## Biaxial strain in the (010) plane and the minimum direct gap of YScSi2O7 (C2)

Calculations with PBE0 in VASP are used to identify the biaxial strain in the (010) plane that brings the minimum direct gap of YScSi2O7 (C2) to 7.573 eV, within 0.004 eV. The atomic positions and cell shapes were taken from earlier relaxations carried out with PBEsol. The set of permitted settings comprises 0, +1, +2 and +3 % and nothing beyond these.

The first run, at 0 %, gives 7.582 eV. The search began at the edge of the range of settings, where the computed value proved too high. All remaining candidates lie on a single side, and among them +1 % is examined next, with a result of 7.563 eV. The target of 7.573 eV is bracketed by the results for 0 % and +1 %, which are neighbours among the available settings, and neither is within the tolerance. The setting 0 % comes nearest, with 7.582 eV, and a straight-line interpolation suggests that the target corresponds to about +0.5 %.